This section records a search among 13 crystals that contain lithium for one with a maximum zone-centre phonon frequency without LO shift of 403.86 cm⁻¹, with a tolerance of 20.00 cm⁻¹. Candidates are calculated one after another with PBE using the unnamed plane-wave code. The following table lists the volume per atom of the candidates, drawn from calculations carried out earlier.

| candidate | volume per atom (Å³) |
|---|---|
| CaLiAs (P-62m) | 21.072 |
| Li2TaVO6 (R-3) | 10.102 |
| Li4CuAgSb2 (R3m) | 17.167 |
| LiOsPb2O6 (Fm-3m) | 12.709 |
| Li2PdSe2 (Immm) | 21.588 |
| LiHF2 (R-3m) | 8.885 |
| CaLiF3 (cubic perovskite) | 10.641 |
| LiInTe2 (R3m) | 33.819 |
| LiMgP (P-62m) | 15.904 |
| Li2GaInO4 (P-6m2) | 12.534 |
| Cs2LiYCl6 (Fm-3m) | 29.945 |
| LiAgF2 (I-42d) | 13.935 |
| Li2CdSiS4 (I-4) | 21.259 |

In earlier results for crystals that contain lithium, a lower maximum zone-centre phonon frequency without LO shift was mostly found where the volume per atom was larger. This relation, limited to crystals that contain lithium, is used to select candidates.

1. Beginning with Cs2LiYCl6, the result is 266.41 cm⁻¹.
2. Since the result falls short of the target, Li2PdSe2 is chosen next for its smaller volume per atom of 21.588 Å³. Its value is 408.69 cm⁻¹.

The search therefore ends here, after two runs, with this crystal as the answer.